Among 11 crystals of space group I-4 I want to find one with a volume per atom of 11.9 Å³, within 0.5 Å³. The volume per atom is computed with SevenNet-0 in SevenNet 0.13.0 for one candidate after another.

The following table gives the mean atomic mass of the candidates, which is known beforehand.

| candidate | mean atomic mass (u) |
|---|---|
| AlGaCdTe4 | 102.79 |
| Mg2SiSnP4 | 39.91 |
| ZrHfTi2O8 | 41.12 |
| Mg4SiGeO8 | 23.28 |
| Ga2CdS4 | 54.30 |
| AgGe2BiP4 | 73.25 |
| SrHfTiPbO6 | 61.72 |
| Sm2NbVO8 | 47.71 |
| YTaGe2O8 | 45.26 |
| HfNbSi2O8 | 37.96 |
| Si9Ge | 32.54 |

Earlier results for crystals of space group I-4 show that those with a higher mean atomic mass mostly have a larger volume per atom. I use this to guide my choice. The first candidate is SrHfTiPbO6. It gives 13.2 Å³. Too high, then. I move to Ga2CdS4, whose mean atomic mass is lower at 54.30 u, and get 23.6 Å³. The result for Ga2CdS4 moved away from the target, against the rule of thumb, so the mean atomic mass is not all that matters. I carry on with the search. Since the value lies above the target, I choose a crystal with a lower mean atomic mass. This is Mg4SiGeO8 (23.28 u), which gives 12.1 Å³. This is near enough to 11.9 Å³, and I take this crystal as the one sought.